**Selection by band gap among crystals that contain gallium**

From a set of 15 crystals that contain gallium, a crystal with a band gap of 0.5 eV, within 0.1 eV, is to be found by successive PW91 calculations with GPAW. Structural relaxation was performed separately, using PBEsol, before the properties were computed.

Known values of the mean atomic mass are given for all candidates in the following table.

<table>
<tr><th>candidate</th><th>structure</th><th>mean atomic mass (u)</th></tr>
<tr><td>AlGa4As5</td><td>I-4</td><td>68</td></tr>
<tr><td>AlGaSbN</td><td>R3m</td><td>58</td></tr>
<tr><td>Ga2InBN4</td><td>Pm</td><td>40</td></tr>
<tr><td>GaAlAs2</td><td>R3m</td><td>62</td></tr>
<tr><td>Al4Ga2Sb3As3</td><td>Pm</td><td>70</td></tr>
<tr><td>GaAlAs2</td><td>F-43m</td><td>62</td></tr>
<tr><td>AlGa2Sb3</td><td>I-4m2</td><td>89</td></tr>
<tr><td>AlGa2InSb4</td><td>Pmm2</td><td>96</td></tr>
<tr><td>AlGa2In2As5</td><td>Cm</td><td>77</td></tr>
<tr><td>ScAl2GaO6</td><td>R3</td><td>26</td></tr>
<tr><td>GaTlBi2O6</td><td>P-6m2</td><td>79</td></tr>
<tr><td>Ga3PN2</td><td>P6_3mc</td><td>45</td></tr>
<tr><td>GaInSbP</td><td>Pm</td><td>84</td></tr>
<tr><td>Ga2O3</td><td>P3_121</td><td>37</td></tr>
<tr><td>GaInBiSb</td><td>R3m</td><td>129</td></tr>
</table>

Candidates are selected on the basis that, for crystals that contain gallium, earlier results mostly link a higher mean atomic mass with a smaller band gap. Calculation of the first candidate, GaInSbP, gives 0.0 eV. As the result is too low, Al4Ga2Sb3As3 is calculated next, its mean atomic mass of 70 u being lower. It yields 0.5 eV. This crystal is therefore the one sought, and the search was ended after two runs.